I look for the biaxial strain in the (100) plane at which the in-plane stress of RuO4 (C2/c) comes to -0.350 GPa, within 0.030 GPa, using PET-MAD-S 1.6+D3(BJ) in UPET 0.3.1. I could only run the calculations at -1.5, -0.75, +0.75 and +1.5 %.

At +0.75 %, the first result is 0.149 GPa.

So far the result is too high, and more stretching needs more tensile stress. I therefore tried -1.5 % next and got -0.348 GPa.

This result is within the tolerance, which ends the search after two runs.